### Target band gap of AlGa2N3 (P3m1) and the corresponding biaxial strain in the (0001) plane

This memo sets out a search for the biaxial strain in the (0001) plane giving AlGa2N3 (P3m1) a band gap of 2.221 eV within 0.030 eV, using PBE calculations in FLEUR MaX-R8.1. Before these calculations, all structures had been relaxed using PBEsol. For this study, calculations are possible at 0, +1, +2 and +3 % and at no other setting.

The initial run was made at 0 % and gave 2.354 eV.

Because the first setting was at the edge of the range and its value was too high, the remaining settings all lie in one direction. +1 % follows and returns 2.279 eV.

The last two runs, joined by a straight line, point to about +1.8 %. The run at +2 %, the nearest available, gives 2.116 eV.

The search ends without a match. Settings +1 % and +2 % are adjacent and bracket the target of 2.221 eV, yet both fall outside tolerance. +1 % comes closest with 2.279 eV, and linear interpolation places the target at roughly +1.4 %.